Using PBE in SIESTA, I looked for the biaxial strain in the (001) plane at which the maximum atomic spin moment of MnFe2 (Fmmm) equals 2.145 μB to within 0.006 μB. Only the following settings could be computed: -4.5, -3, -1.5 and 0 %.

The first calculation, at 0 %, comes out at 2.266 μB. At the edge of the available range, the first setting gives a value above the target. The search is thus restricted to one side. Setting -1.5 % is tried next and yields 2.226 μB. Fitting a straight line to the last two runs points to about -4.5 %. The nearest setting, -4.5 %, gives 2.141 μB. That result lies within the tolerance, so three runs were all it took.